The band gap of crystals that contain tellurium: locating a target value

Which of the 10 crystals that contain tellurium has a band gap of 3.130 eV? A result within 0.100 eV is accepted, and the band gap is obtained for each candidate separately from TASK calculations in GPAW. The geometries were taken from an earlier relaxation carried out with PBEsol. The following table gives the known mean atomic mass of every candidate.

```
candidate           mean atomic mass (u)
BeCdTeSe (P3m1)                       82
Cd4TeSe2S (P3m1)                      96
In4Te3S (Pm)                         109
Mg4CdTe5 (R3m)                        85
ZnBeCdTe3 (P3m1)                      95
Ge4Te2SeS (Pm)                        82
Te8S (C2)                            117
Mg2ZnHgTe4 (Cm)                      103
Mg3ZnTe4 (Cm)                         81
Cd2HgTe2Se (I-4m2)                   127
```

Earlier results for crystals that contain tellurium show that those with a higher mean atomic mass mostly have a smaller band gap. This is used to guide the choice of the next candidate.

The first candidate chosen is BeCdTeSe. Its band gap is calculated as 2.564 eV. A value below the target calls for a crystal with a lower mean atomic mass. The choice falls on Mg3ZnTe4 (81 u), which yields 3.103 eV. This crystal meets the target within the tolerance, and no further candidates are examined after two runs.